Finding the thickness of a hydrogen-capped film with (110) faces that gives Si2Sn (Imma) a target minimum direct gap

To find the thickness of a hydrogen-capped film with (110) faces that brings the minimum direct gap of Si2Sn (Imma) to 1.899 eV (within 0.070 eV), I ran a series of PBE calculations with VASP 6.6.1. You can't pick an arbitrary value here. Runs are possible only at 3.9, 5.8, 7.7 and 9.7 Å.

At 9.7 Å the result is 1.532 eV.
The first run already used the setting at the end of the range, and the value came out too low. That leaves only the settings on one side to try, so the next run was 5.8 Å. It gave 2.607 eV.
The results at 5.8 Å and 9.7 Å fall on either side of the target. A run at 7.7 Å, between the two, gives 1.944 eV.
That meets the target within the tolerance, and the search ends here.